Finding the strain along [100] under uniaxial stress at which the uniaxial stress of Si5Ge6Sn (Cm) is 2.48 GPa, within 0.30 GPa, took several GFN1-xTB calculations in tblite, which I describe below. The settings open to us are -2.4, -1.2, +1.2 and +2.4 %, and no other values can be run.

The first run, at -1.2 %, gave -1.32 GPa. Since the value was too low and more stretching needs more tensile stress, the sensible next step was +1.2 %. It gave 1.30 GPa. The last two runs, joined by a straight line, point to about +2.3 %. I ran the nearest setting available, +2.4 %, which came out at 2.53 GPa. This run, at +2.4 %, gave 2.53 GPa, which is close enough to 2.48 GPa, and so three runs were enough.

Below is the full list of those runs, kept in the order in which they were made.

```
strain (%)  uniaxial stress (GPa)
-1.2                        -1.32
1.2                          1.30
2.4                          2.53
```